# Pressure needed for a given density in CaIrO3 (Cmcm)

CaIrO3 (Cmcm): the pressure that gives a density of 8.533 g/cm³ within 0.040 g/cm³ is sought. Each run uses PBE in VASP 6.6.1. The available settings are 0, 4, 8, 12 and 16 GPa, and no others can be run.

Run 1: 0 GPa, result 7.973 g/cm³. As pressure raises the density, a value that is too low calls for a step toward 4 GPa. That run gives 8.169 g/cm³. The last two runs put the target at about 11.4 GPa on a straight line. The closest setting, 12 GPa, gives 8.518 g/cm³. That meets the target of 8.533 g/cm³ within tolerance. Search closed after three runs.